This search concerns 9 point defects in crystals that contain oxygen, of which one with a substitution energy within 0.30 eV of 6.38 eV is to be found. Each candidate is evaluated separately in the unnamed code with PBEsol.

The change in volume per atom of each candidate is known from earlier calculations and is listed below.

| candidate | crystal structure | defect | change in volume (%) |
|---|---|---|---|
| SiO2 | C2/c | Se-doped, cell of 24 atoms | 2.958 |
| Zn4SiSnO8 | I-4 | Li-doped, cell of 28 atoms | −0.525 |
| Fe3O4 | Fd-3m | Al-doped, cell of 28 atoms | −0.459 |
| V2O5 | Pmmn | Ta-doped, cell of 28 atoms | −2.102 |
| ThSiO4 | I4_1/amd | La-doped, cell of 48 atoms | 0.504 |
| Li2O | antifluorite | H-doped, cell of 48 atoms | 2.042 |
| TaNbO5 | Pm | Cl-doped, cell of 28 atoms | 0.808 |
| MgSnO2 | P2_1/m | Ga-doped, cell of 32 atoms | −0.988 |
| Ba2Nb5O9 | P4/mmm | W-doped, cell of 32 atoms | −0.656 |

Among point defects in crystals that contain oxygen, a larger change in volume per atom has mostly been found together with a higher substitution energy in earlier results, and the search is guided accordingly.

A first calculation for Ga-doped MgSnO2 gave a substitution energy of 0.73 eV. As the last result is too low, H-doped Li2O, with a larger change in volume per atom (2.042 %), was calculated next and gave 7.23 eV. Joining the last two results by a straight line, the target corresponds to a change in volume per atom of approximately 1.646 %. The calculation for Cl-doped TaNbO5, the nearest remaining candidate at 0.808 %, gave 3.20 eV. After three runs, the search was concluded. According to the guiding rule and the values computed so far, a suitable crystal would be expected to have a change in volume per atom in the range from 0.808 % to 2.042 %. None of the remaining candidates lies in this range. Of the crystals examined, H-doped Li2O came closest, with 7.23 eV.